The question was at which strain along [001] under uniaxial stress the band gap of TiSiO4 (C2) reaches 3.529 eV, within 0.008 eV. It was answered by calculations with revPBE in SIESTA 5.4.2. No runs can be made at settings other than 0, +1.5, +3 and +4.5 %.

At 0 %, the first run gave 3.628 eV.

Since the first run already used an extreme setting and its value came out too high, the search could only continue in one direction. The next run was made at +1.5 %, which gave 3.588 eV.

The last step went the right way but not far enough, so +4.5 %, further on, was run next. It gave 3.477 eV.

A straight line through the last two results gives about +3.1 % for the target. The nearest available setting is +3 %, which gave 3.530 eV.

The target of 3.529 eV is met within the tolerance, so no further runs were needed.